The search concerns NbAu2 (P6/mmm) and asks which biaxial strain in the (0001) plane brings its volume per atom to 17.694 Å³, within 0.040 Å³. The answer is obtained from PBEsol calculations in SIESTA. Calculations are available only at 0, +1, +2 and +3 %.

The search begins at 0 %, where the result is 16.861 Å³.

Because stretching a crystal usually gives it more volume, a value that is too low points to +2 % as the next setting. This run gives 17.408 Å³.

The last two results, joined by a straight line, point to about +3.0 %. The nearest available setting is used, at +3 %, and gives 17.700 Å³.

This satisfies the tolerance. The search therefore ends, having required three runs in total.